Search among 10 crystals that contain gallium for a longitudinal speed of sound of 5.518 km/s, within 0.200 km/s. Method: SevenNet-l3i5 in SevenNet 0.13.0, one candidate per run. For each candidate, the volume per atom is already available from earlier calculations. Values are listed below.

| candidate | structure | volume per atom (Å³) |
|---|---|---|
| GaInSe2 | P2/m | 24.5 |
| AlGa4InAs6 | P3m1 | 24.8 |
| Ga2InAs2P | P3m1 | 24.6 |
| AlGa2In2Sb5 | Imm2 | 32.4 |
| Ga4In2As3P3 | Cm | 24.0 |
| AlGa3O6 | R3 | 9.7 |
| ScAlGaN3 | Cm | 12.3 |
| Ga5AsP4 | R3m | 21.4 |
| Mg2GaIn3O8 | R-3m | 12.7 |
| HfGa2Cu2SnO8 | Imm2 | 11.9 |

For crystals that contain gallium, earlier results indicate that longitudinal speeds of sound mostly fall as volumes per atom rise. Candidates are chosen accordingly.

Candidate 1, Ga4In2As3P3: longitudinal speed of sound 4.687 km/s. That is too low. Next comes a crystal with a smaller volume per atom: Ga5AsP4, at 21.4 Å³. It gives 5.272 km/s. The value is too low. ScAlGaN3, with a smaller volume per atom of 12.3 Å³, comes next and gives 7.839 km/s. Too high. Next is Mg2GaIn3O8, with the larger volume per atom of 12.7 Å³, giving 6.223 km/s. In total, four runs were made. The wanted volume per atom was expected between 12.7 Å³ and 21.4 Å³, judging by the results and the rule that directed the search. The untried candidates all lie outside this range. The closest result belongs to Ga5AsP4: 5.272 km/s.